We ask at which biaxial strain in the (0001) plane the strain normal to the plane of W2MoS6 (P3m1) reaches 1.53 %, within 0.20 %, and answer this with calculations using r2SCAN+D3(BJ) in the unnamed plane-wave code. We restrict the runs to -3, -1.5, +1.5 and +3 %, and no intermediate settings are computed.

We begin at +1.5 % and obtain -0.77 %. The search now has a value that is too low. Because a crystal that is stretched in a plane usually gets thinner across it, it turns to -1.5 %, and this run produces 0.78 %. A straight line through the last two runs reaches the target at about -3.0 %. The nearest available setting is -3 %, and it gives 1.58 %. This is within the tolerance of the target value, so the search ends.